The question addressed here is which of 11 crystals of two elements has a density of 4.098 g/cm³, within 0.200 g/cm³. The density is calculated for one candidate at a time with SevenNet-l3i5 in SevenNet 0.13.0. The table below gives the mean atomic mass, known in advance, for every candidate.

| candidate | structure | mean atomic mass (u) |
|---|---|---|
| EuAl4 | I4/mmm | 52.0 |
| NbAs | rock salt | 83.9 |
| SnO2 | I4/m | 50.2 |
| FeGe | P2_13 | 64.2 |
| PdS2 | I4_1/amd | 56.8 |
| Mg3Au | P6_3/mmc | 67.5 |
| NbCr2 | cubic Laves | 65.6 |
| TiMo | Cmmm | 71.9 |
| Al2Ga | C2/m | 41.2 |
| ZrH2 | I4/mmm | 31.1 |
| Ni2Pt | Immm | 104.2 |

Earlier results for crystals of two elements show that those with a higher mean atomic mass mostly have a higher density, and this tendency guides the choice of candidates.

The first candidate is Mg3Au, and its density comes out at 5.463 g/cm³. Since the value exceeds the target, the search turns to a crystal with a lower mean atomic mass, namely EuAl4 (52.0 u). The result is 4.034 g/cm³. With this value the search is complete, as this crystal meets the requirement.